Looking for the right minimum direct gap among crystals with the zinc-blende structure

In this exercise, we search 9 crystals with the zinc-blende structure for one with a minimum direct gap of 0.8 eV, to within 0.1 eV. Each candidate is calculated separately with TPSS in VASP.

For each candidate, the mean nearest-neighbour distance is known from earlier calculations, as shown in the table.

```
candidate	mean nearest-neighbour distance (Å)
BAs	2.08
AlAs	2.47
BP	1.97
GaP	2.37
AlN	1.90
GaN	1.96
SiGe	2.42
CdTe	2.86
AlP	2.38
```

Among crystals with the zinc-blende structure, earlier results show the minimum direct gap mostly falling as the mean nearest-neighbour distance rises: a larger mean nearest-neighbour distance usually means a smaller minimum direct gap. This guides the search.

The first candidate is AlN, and its minimum direct gap comes out as 4.1 eV. We need a lower result, which points to a larger mean nearest-neighbour distance. CdTe, with 2.86 Å, gives 0.8 eV. The result is within the tolerance, and this crystal is the one the search was after.